Goal: which of 15 crystals that contain phosphorus has a Young's modulus of 67 GPa, within 3 GPa? Young's modulus calculated one candidate at a time, with PET-OMat-S in UPET.

The table lists the formation energy for each candidate. These values come from earlier calculations.

```
candidate            formation energy (eV/atom)
Na6SbPTe8 (Amm2)                          -0.52
B6PN5 (R3)                                -0.78
Ti2AlPt2P (R3m)                           -0.88
Ga5InAs5P (Cm)                            -0.32
Al5In3Sb4P2N2 (Cm)                        -0.16
In5SbP4 (I-4m2)                           -0.18
AlGa2In3P6 (P31m)                         -0.33
Al3As2P (Cm)                              -0.52
In4BiSbP2 (Pmm2)                          -0.08
AlGaIn4As2P4 (C222)                       -0.30
Al5In2Sb5P2 (Cm)                          -0.20
Al3Ga2In3As6P2 (Pm)                       -0.35
Al3InAs2P2 (Pm)                           -0.46
Al5Sb2As2P (R3m)                          -0.32
GaAlP2 (P3m1)                             -0.52
```

Earlier results on crystals that contain phosphorus: as the formation energy rises, the Young's modulus mostly falls. A higher formation energy usually means a lower Young's modulus. This guides which candidate to try.

1. First candidate: In4BiSbP2. Young's modulus: 51 GPa.
2. This is below the target, so a crystal with a lower formation energy is next: Al5In3Sb4P2N2, with -0.16 eV/atom. It gives 60 GPa.
3. Linear estimate for formation energy: -0.22 eV/atom. Al5In2Sb5P2 is closest among those left, with -0.20 eV/atom. Value 71 GPa.
4. Too high. Next comes In5SbP4, whose formation energy is higher at -0.18 eV/atom. Its result is 68 GPa.

So this crystal meets the target of 67 GPa. Search finished after four runs.